The share of Hf replaced by Zr at which the volume per atom of HfO2 (P4_2/nmc) reaches 11.15 Å³ within 0.01 Å³ is sought. It is determined by WC calculations with SIESTA. Only 0, 25, 50, 75 and 100 % are supported as settings for new runs.

Starting at 25 %, the result is 10.96 Å³. The value is too low. To find which way to go, a run at 50 % is made, giving 11.03 Å³.

From a straight line through the last two results, the target is expected at about 93 %. The run at 100 %, the nearest possible, gives 11.15 Å³. The target of 11.15 Å³ is thus met within the tolerance, and the search is concluded after three runs.